At which biaxial strain in the (001) plane does the minimum direct gap of CsAu (CsCl type) come to 1.531 eV, within 0.002 eV? Calculations with HSE06 in VASP answer this. These calculations start from structures that had already been relaxed with PBEsol. Results are available for -1, -0.5, 0, +0.5 and +1 %, and nowhere in between.

Starting at 0 % gives a value of 1.524 eV. The value is below the target. With only one run, the direction is not yet known, so +1 % is tried next and gives 1.537 eV. A linear estimate from the previous two runs gives about +0.54 %. Next comes +0.5 %, the nearest available setting, with 1.531 eV. Since this lies within the tolerance of the target, no further runs are needed.